Target strain normal to the plane for ZnTe (P6_3mc): search over biaxial strain in the (0001) plane

For ZnTe (P6_3mc), we look for the biaxial strain in the (0001) plane at which the strain normal to the plane equals 1.17 % to within 0.10 %. Each run uses PET-MAD-S 1.6+D3(BJ) in UPET. Calculations can be done at -2, -1, +1 and +2 % only, which sets the resolution of the answer.

The first run, at -1 %, gives 0.61 %. Setting -2 % is tried next and gives 1.23 %. The choice follows from the last result being too low, since a crystal that is stretched in a plane usually gets thinner across it. That meets the target of 1.17 % within the tolerance. The search ends after two runs. An interpolation between the runs puts the exact value of 1.17 % at about -1.90 %.